Adjusting pressure to reach a target lattice parameter c in LaTaSe4 (Cmc2_1)

Target: a lattice parameter c of 7.03 Å for LaTaSe4 (Cmc2_1), within 0.01 Å. Setting varied: pressure. Method: PET-OMat-S in UPET. Keep in mind that the calculations are available at 0, 0.5, 1 and 1.5 GPa and at no other settings.

The first run, at 1 GPa, gives 7.07 Å. The current value is too high, and pressure usually shortens the lattice parameters. This points to 1.5 GPa as the next setting. The run gives 7.04 Å. This falls inside the tolerance, so no further runs are needed. In total the search took two runs.